# Screening crystals that contain arsenic for a given shear modulus

Target: a shear modulus of 25.4 GPa, within 2.0 GPa. Candidates: 12 crystals that contain arsenic. Each is calculated in turn with PET-OMat-S in UPET.

The table below gives the volume per atom of every candidate. These values come from earlier calculations.

```
candidate          volume per atom (Å³)
NaScBi2As2 (Pmm2)                26.147
Ca6AsPN2 (P4/mmm)                21.375
Cr3RuAs4 (P2/m)                  16.225
Al4SbAs3 (P3m1)                  25.133
Al4Ga2Sb3As3 (Pm)                26.826
KEuPt2As2 (P-3m1)                24.951
Al3As2N (I-4m2)                  18.169
GaIn3SbAs3 (R3m)                 29.741
NiPtAs4 (P2_1/c)                 17.402
ZnSnAs2 (P3m1)                   26.419
Al2SbAs (Pca2_1)                 26.641
Cs6AsP (P-6m2)                   49.890
```

For crystals that contain arsenic, earlier results indicate that the shear modulus is mostly lower where the volume per atom is larger. The search uses this to decide which candidate to try. Starting with Al2SbAs gives a shear modulus of 32.4 GPa. Above the target. A larger volume per atom is needed, so GaIn3SbAs3 comes next, with 29.741 Å³. Its result is 25.9 GPa. This is the crystal searched for. The search ends.